A crystal with a prescribed formation energy from among crystals that contain carbon

Which of 15 crystals that contain carbon reaches a formation energy of 0.705 eV/atom, within 0.060 eV/atom? To answer this, I computed the formation energy of one candidate at a time with PBEsol in VASP.

The following table gives the previously calculated volume per atom for each candidate.

```
candidate,volume per atom (Å³)
Ta3VC2N2 (P3m1),10.45
HfTaNbC3 (I4mm),11.35
VInGeC (R3m),18.58
Ti3TaC4 (Pm-3m),10.21
Zn2Fe6SeC (P4/mmm),13.20
Ta5VC6 (C2/m),10.66
GeSn5C4 (Imm2),17.91
SiSnC2O8 (Imm2),11.51
K6SeC (R-3m),43.15
W4MoAs4C (P3m1),14.65
Al5Ga5As2C6 (P3m1),13.91
Ta4CrC5 (R-3m),10.49
Mo2C (Pbcn),12.22
Si5GeC4 (Imm2),11.82
V3WC4 (Pm-3m),9.20
```

Within crystals that contain carbon, earlier calculations show that the formation energy mostly rises together with the volume per atom, such that a larger volume per atom means a higher formation energy. The search followed this trend.

I began with Ta5VC6 and found a formation energy of -0.627 eV/atom.

The value falls short of the target. I therefore chose a candidate with a larger volume per atom, namely VInGeC (18.58 Å³), and obtained 0.695 eV/atom.

This matches the target of 0.705 eV/atom within the tolerance, so the search ended here after two runs.